Below, 11 crystals that contain germanium are examined one at a time until one has an effective electron mass within 0.04 mₑ of 1.24 mₑ. Each effective electron mass is calculated with PBE in Quantum ESPRESSO. The atomic positions and cell shapes were taken from a prior relaxation with PBEsol.

The band gap of each candidate is known from earlier calculations and is listed below.

| candidate | structure | band gap (eV) |
|---|---|---|
| HfGeO4 | I-4m2 | 3.1 |
| ZrSi2GeO8 | Cmm2 | 2.5 |
| HfGe5N8 | I-4 | 1.5 |
| LaTiAlGeO6 | F-43m | 2.6 |
| Hf2SiGeO8 | I-4 | 4.7 |
| Si4GeSn | Imm2 | 0.3 |
| TiGeC2 | P3m1 | 1.4 |
| ZrHfSiGeO8 | I-4 | 4.4 |
| HfSiGe2O8 | Cmmm | 2.4 |
| SiGe5N8 | I-4 | 2.3 |
| ZrSi4GeN8 | Pm | 2.6 |

The choice is guided by what earlier results show for crystals that contain germanium: where the band gap is larger, the effective electron mass is mostly larger as well.

First we calculate Si4GeSn, which gives 0.29 mₑ. Since the value falls short of the target, HfGeO4 was taken next because of its larger band gap of 3.1 eV. The result is 0.52 mₑ. Too low. Moving to a larger band gap, the search takes Hf2SiGeO8, at 4.7 eV, which returns 1.23 mₑ. This is the crystal we were looking for, and the search ends here.